**Finding a target band gap among crystals of space group I-42d**

Among 13 crystals of space group I-42d, I searched for the one whose band gap is 6.48 eV, with a tolerance of 0.10 eV. I calculated the band gap for each candidate in turn using r2SCAN+rVV10 in VASP. The crystal structures used here had already been relaxed with r2SCAN.

I started from the known mean atomic mass of the candidates, listed below.

```
candidate  mean atomic mass (u)
BSi2As                     35.5
SiSn3                      96.1
NaInSe2                    73.9
SiO2                       20.0
NaInO2                     42.5
MgSiAs2                    50.6
InAgS2                     71.7
Sn3Bi                     141.3
NaInS2                     50.5
Sn3Sb                     119.5
GeSn3                     107.2
BSi2Sb                     47.2
InSn3                     117.7
```

Earlier results for crystals of space group I-42d show that those with a higher mean atomic mass mostly have a smaller band gap. I used this to guide my choice.

I began the search with BSi2Sb and obtained 0.00 eV.

To bring the result up, I went to SiO2, which has a lower mean atomic mass (20.0 u). Its result was 6.42 eV.

This crystal matches the target of 6.48 eV within the tolerance, which ended my search.